### Search among crystals of space group Cm for a target longitudinal speed of sound

Search over 12 crystals of space group Cm for a longitudinal speed of sound of 3.67 km/s, within 0.10 km/s. Method: GFN1-xTB. Program: tblite 0.8.0. One candidate per run.

Mean nearest-neighbour distance for each candidate, from earlier calculations:

| candidate | mean nearest-neighbour distance (Å) |
|---|---|
| Al7SbAs2P4 | 2.388 |
| Al5GaAs3P3 | 2.391 |
| TaSi4C5 | 1.941 |
| In5As4P | 2.611 |
| Si6GeSn | 2.441 |
| In2AsP | 2.589 |
| Al5Ga2As6P | 2.413 |
| YGa4InN6 | 1.973 |
| Ga3InSbAs3 | 2.493 |
| Al5As4P | 2.395 |
| Ga4SbAsP2 | 2.466 |
| In6As5P | 2.609 |

For crystals of space group Cm, earlier results indicate that the longitudinal speed of sound is mostly lower where the mean nearest-neighbour distance is larger. The search uses this to decide which candidate to try. The first candidate is Si6GeSn. Its longitudinal speed of sound is 6.51 km/s. The result is above the target. In5As4P has a larger mean nearest-neighbour distance (2.611 Å) and is tried next. It gives 3.74 km/s. This is the crystal searched for. The search ends.